## Selecting one of the films that contain antimony by work function

Among 8 films that contain antimony, I searched for one with a work function within 0.03 eV of 3.96 eV, calculating the candidates one at a time with PBE in VASP.

The following table shows, for every candidate, the mean nearest-neighbour distance known from earlier calculations.

```
candidate       crystal structure                     film  mean nearest-neighbour distance (Å)
In2SbP(11-20)                R-3m                    4.0 Å                                2.639
Ni2Sb3As(100)                   –  10 Å, As at the surface                                2.432
Al3SbAs2(010)                Imm2                    6.3 Å                                2.511
MnNiSb(110)          half-Heusler                    8.4 Å                                2.495
LiPd2Sb(110)              Heusler                    6.8 Å                                2.653
B3SbP2(11-20)                P3m1                   10.2 Å                                1.989
Li2PtSb(110)                F-43m                    6.7 Å                                2.627
Pd2BiSb(11-20)              P-6m2                    4.2 Å                                2.656
```

I relied on a trend seen in earlier results for films that contain antimony: where the mean nearest-neighbour distance is larger, the work function mostly falls.

For the first candidate, MnNiSb(110), the work function is 4.37 eV.

Since the result is too high, the next candidate has a larger mean nearest-neighbour distance. I chose Pd2BiSb(11-20) (2.656 Å), which gives 3.95 eV.

This is the crystal sought, with a value that matches 3.96 eV within the tolerance.